Target: an in-plane stress of -1.7 GPa ± 0.3 GPa for In2AsP (P-4m2). Setting varied: biaxial strain in the (001) plane. Method: PBE in CP2K. Runs are available only at -3, -1.5, +1.5 and +3 %.

The search starts at -3 %, where the value is -2.5 GPa.

The current value is too low, and more stretching needs more tensile stress. This points to +1.5 % as the next setting. It gives 1.0 GPa.

A straight line through the last two runs reaches the target at about -2.0 %. The nearest available setting, -1.5 %, gives -1.2 GPa.

No setting meets the target. The neighbours -3 % and -1.5 % bracket -1.7 GPa without either falling within the tolerance. -1.5 % comes closest, at -1.2 GPa, and linear interpolation places the target near -2.1 %.